The task is to find the share of Cl replaced by Br that puts the mean nearest-neighbour distance of HgGeCl6 (single layer) at 2.3557 Å, with a tolerance of 0.0060 Å. We calculate with PBEsol, using GPAW 26.7.0. The available settings are 0, 16.7, 50, 83.3 and 100 %. There are no runs at any other setting.

First run, at 16.7 %: 2.3712 Å. That is too high, and one run does not tell us which way to go. So a second run at 83.3 %: it gives 2.4783 Å. A linear estimate from the last two runs gives about 7 %. The closest available setting is 0 %, and it gives 2.3565 Å. That is within the tolerance, so the search stops here.

Here are all the runs from above, in the order they were done.

```
share replaced (%)  mean nearest-neighbour distance (Å)
16.7                                             2.3712
83.3                                             2.4783
0                                                2.3565
```